The task is to find, among 10 crystals that contain yttrium, a crystal with a Young's modulus of 309.46 GPa, within 9.00 GPa. Candidates are calculated one at a time with PET-OMAD-S in UPET 0.3.1.

The table lists the formation energy of the candidates, as obtained in earlier calculations.

\begin{tabular}{lr}
\hline
candidate & formation energy (eV/atom) \\
\hline
YAl4N5 (Immm) & -1.2752 \\
YTe (rock salt) & -1.4023 \\
YScIn2N4 (R-3m) & -0.8920 \\
YSc3InN5 (I4mm) & -1.5388 \\
YGa (Cmcm) & -0.6971 \\
Y3Cu2Au (P-3m1) & -0.4380 \\
Y9Sc2InN12 (C2/m) & -1.7225 \\
YGa4InN6 (Cm) & -0.5970 \\
YSc2Al2N5 (R3m) & -1.6328 \\
YAl2InN4 (Cm) & -0.9747 \\
\hline
\end{tabular}

As a guide, earlier data on crystals that contain yttrium show that the Young's modulus is mostly lower for those whose formation energy is higher.

Candidate 1 is YSc2Al2N5, and the result is 334.17 GPa. The value lies above the target, so YSc3InN5, whose formation energy is higher at -1.5388 eV/atom, is calculated next. It gives 314.46 GPa. This matches the target within the tolerance, so this crystal is the one sought.